# Search among crystals of space group P-4m2 for a target density

One candidate at a time, the density of 11 crystals of space group P-4m2 is calculated with rigid-ion Morse in LAMMPS 22 Jul 2025 until one comes to 2.513 g/cm³, within 0.200 g/cm³.

Each candidate's mean atomic mass is available in advance, as listed here.

| candidate | mean atomic mass (u) |
|---|---|
| ZnCoO2 | 39.1 |
| GeSn3O8 | 46.4 |
| Si2GeSnO8 | 31.3 |
| ZrTiSi2O8 | 26.9 |
| GeSnO4 | 42.6 |
| Si3GeO8 | 23.7 |
| MgZn3O4 | 35.6 |
| Si3SnO8 | 27.6 |
| TiSi2SnO8 | 29.2 |
| ZrGeO4 | 38.0 |
| Li4Zr2SiGeO10 | 26.2 |

Earlier results for crystals of space group P-4m2 show that those with a higher mean atomic mass mostly have a higher density. This guides the choice.

For TiSi2SnO8, the first candidate, the density comes out as 2.285 g/cm³. To bring the value up, Si2GeSnO8 is taken next, with a higher mean atomic mass of 31.3 u. It gives 2.521 g/cm³. The target value 2.513 g/cm³ is met by this crystal, and the search stops.